A Debye temperature of 639 K, within 20 K, is to be found among 11 crystals that contain magnesium. Calculations with PBEsol in SIESTA are carried out for one candidate at a time.

For all candidates the mean atomic mass is known in advance. The values are given in the following table.

\begin{tabular}{lr}
\hline
candidate & mean atomic mass (u) \\
\hline
MgHg2Te3 (P3m1) & 134.7 \\
MgGeP2 (I-42d) & 39.7 \\
Mg3ZnSe4 (Pm-3m) & 56.8 \\
MgPb (R-3m) & 115.8 \\
MgSnPbTe3 (P3m1) & 122.2 \\
MgGeN2 (R-3m) & 31.2 \\
Li4Mg3Bi (Im-3m) & 38.7 \\
NaMg2AlTe4 (I-42m) & 76.1 \\
Lu2MgAl (Heusler) & 100.3 \\
CaMg2Sb2 (P-3m1) & 66.4 \\
MgZnO2 (R-3m) & 30.4 \\
\hline
\end{tabular}

Earlier results for crystals that contain magnesium show that those with a higher mean atomic mass mostly have a lower Debye temperature. This is used to guide the choice of candidates.

For the first candidate, MgGeP2, the calculation gives 374 K.

To raise the result, a crystal with a lower mean atomic mass is required, and MgZnO2, with 30.4 u, is selected. It gives 635 K.

For MgZnO2, a value of 635 K is found, which lies within the tolerance, and the search ends after two runs.